**Tuning the volume per atom of Mo4SeS7 (P3m1) by biaxial strain in the (0001) plane**

This study addressed the biaxial strain in the (0001) plane required for a volume per atom of 17.238 Å³ in Mo4SeS7 (P3m1), within 0.020 Å³. The volume per atom was calculated with PBE+D3(BJ) using GPAW. Only the settings -1.5, -1, -0.5 and 0 % were available for the calculations.

At 0 %, the initial run resulted in 17.540 Å³. The next step followed from the fact that stretching a crystal usually gives it more volume. Given that the value so far was too high, -1 % was evaluated and produced 17.252 Å³. This value fell within the tolerance, so the search was concluded after two runs.